SnSeS (P3m1): the biaxial strain in the (0001) plane that gives a chosen mean nearest-neighbour distance

Goal: the biaxial strain in the (0001) plane at which the mean nearest-neighbour distance of SnSeS (P3m1) reaches 2.6545 Å, within 0.0008 Å. Calculations use PBE+D3(BJ) in ABINIT. The choice is limited to -0.5, 0, +0.5 and +1 %. Runs at other settings are not possible.

The search starts at −0.5 %, which gives 2.6385 Å. The result is too low. From physics, stretching a crystal usually moves its atoms apart. That points to 0 % as the next setting. 0 % gives 2.6436 Å. Drawing a straight line through the two latest runs points to about +1.07 %. So the next run is at +1 %, which gives 2.6541 Å. The target was 2.6545 Å. This result is within the tolerance. No further runs are needed.